**WMoTeS3 (P3m1): setting maximum zone-centre phonon frequency without LO shift by biaxial strain in the (0001) plane**

Target for WMoTeS3 (P3m1): maximum zone-centre phonon frequency without LO shift of 459 cm⁻¹, tolerance 2 cm⁻¹. The setting varied is biaxial strain in the (0001) plane. Calculations use PBE+D3(BJ) in VASP 6.6.1. Runs are possible only at -3, -1.5, 0, +1.5 and +3 %.

Run 1: 0 %, result 451 cm⁻¹. The value is below target. To find the direction, a second run at -1.5 % gives 459 cm⁻¹. Close enough to the target of 459 cm⁻¹. Search finished.